## Which of the crystals of space group Amm2 has the wanted Young's modulus?

The question is which of 10 crystals of space group Amm2 has a Young's modulus of 92.5 GPa, within 20.0 GPa. It is answered by calculating the Young's modulus of the candidates one by one, with PET-OMat-S in UPET 0.3.1.

From earlier calculations, the mean nearest-neighbour distance is already available for every candidate. These values are shown below.

\begin{tabular}{lr}
\hline
candidate & mean nearest-neighbour distance (Å) \\
\hline
Al5CoNi3Ru & 2.50 \\
TiCo2WO8 & 1.82 \\
Al3NiCuRu & 2.54 \\
TaW2MoC4 & 2.21 \\
Ca2CuGe & 2.72 \\
Y4Mg2Ni2CuAg & 2.79 \\
Al2Ga2Sb3As & 2.58 \\
HfTi3N2 & 2.11 \\
Ni3Pd2RuSi3 & 2.35 \\
Ta2V3CN4 & 2.13 \\
\hline
\end{tabular}

Among crystals of space group Amm2, a larger mean nearest-neighbour distance has mostly been found together with a lower Young's modulus in earlier results. The search is guided by this rule.

A value of 117.1 GPa is obtained for Al3NiCuRu, the first candidate. The result lies above the target. For this reason Al2Ga2Sb3As is taken next, as its mean nearest-neighbour distance is larger (2.58 Å). A value of 76.3 GPa is obtained. The crystal that was sought has thus been found.